Search among films with (100) faces for a given ionisation energy

The target was an ionisation energy of 5.273 eV, within 0.200 eV, among 11 films with (100) faces. Each candidate was calculated separately with HSE06 in VASP. Structural relaxation had been carried out earlier with a different method, PBEsol. Earlier calculations had already given the band gap of every candidate. These values were as follows.

| candidate | crystal structure | film | band gap (eV) |
|---|---|---|---|
| TiO2(100) | rutile | 11.5 Å | 3.7 |
| AlGa2Sb3(100) | Imm2 | 6.5 Å | 0.3 |
| HfTiO4(100) | I-4m2 | 7.8 Å | 4.6 |
| CdPbS2(100) | Pmn2_1 | 3.9 Å | 2.1 |
| In2Te5(100) | I4/m | 12.0 Å | 1.7 |
| Sr2Zn2SbAsF2(100) | – | 8 Å, Sb at the surface | 1.1 |
| MgZnO2(100) | Pmmn | 9.0 Å | 2.4 |
| Al2GaAs3(100) | Imm2 | 6.0 Å | 0.8 |
| In3Sb2As(100) | I-4m2 | 9.1 Å | 1.3 |
| MgGeO3(100) | C2/m | 12.4 Å | 4.7 |
| Sr2Zn2AsPF2(100) | – | 8 Å, P at the surface | 1.8 |

In earlier results for films with (100) faces, those with a larger band gap had mostly shown a higher ionisation energy. The candidates were selected on this basis.

The first candidate, Sr2Zn2SbAsF2(100), gave an ionisation energy of 3.588 eV.

A result that low called for a larger band gap. The next candidate, MgZnO2(100), with a band gap of 2.4 eV, gave 5.869 eV.

The linear estimate from the last two results pointed to a band gap of about 2.1 eV, and CdPbS2(100), whose band gap was 2.1 eV, came closest of the remaining crystals. It gave 5.582 eV.

A linear estimate through the last two results suggested a band gap near 1.8 eV. The nearest remaining candidate, Sr2Zn2AsPF2(100) at 1.8 eV, yielded 3.992 eV.

The search was stopped at this point. Judged by the results and by the rule behind the search, the crystal sought should have had a band gap from 1.8 eV to 2.1 eV. None of the untried candidates lay within these bounds. The closest value recorded, 5.582 eV, belonged to CdPbS2(100).